For Zn3CdO4 (Pm), a strain normal to the plane of −3.3 % is wanted, with a tolerance of 0.3 %. The biaxial strain in the (001) plane is changed from run to run, and the strain normal to the plane is calculated each time with PBE in VASP 6.6.1. It should be kept in mind that runs are possible at -3, -1.5, +1.5 and +3 % and at no other settings.

First, the calculation is run at −3 %, giving 3.4 %. So far the result is too high. It is known that a crystal that is stretched in a plane usually gets thinner across it. Accordingly, +1.5 % is tried next, and −1.6 % is obtained. By a linear estimate through the last two points, about +3.0 % would be needed. The run is therefore made at +3 %, the nearest available setting, and gives −3.3 %. This is within the tolerance, so the search is complete.